The question addressed here is which strain along [001] under uniaxial stress gives ScAlO3 (Cm) a volume per atom of 10.99 Å³, with a tolerance of 0.01 Å³. The answer is obtained from PBEsol calculations in VASP 6.6.1. The set of admissible settings is restricted to -3.6, -2.4, -1.2 and 0 %.

A first calculation is carried out at 0 %. It gives 11.12 Å³.

With the value too high, the relation that stretching a crystal usually gives it more volume determines the side on which to continue. The run at −2.4 % returns 10.99 Å³.

This value agrees with the target of 10.99 Å³ within the tolerance, so no further run is required.